Target: density of BaSi2 (CdI2 type) equal to 4.251 g/cm³, within 0.009 g/cm³. The biaxial strain in the (11-20) plane needed is found from r2SCAN calculations in GPAW. The available settings are limited to -1.5, -0.75, 0, +0.75 and +1.5 %.

Starting at 0 %, a value of 4.161 g/cm³ is found.

Because stretching a crystal usually lowers its density, and the value obtained so far is too low, the search was moved to −1.5 %. This run gave 4.254 g/cm³.

The value is within the tolerance, and the search was stopped here, after two runs.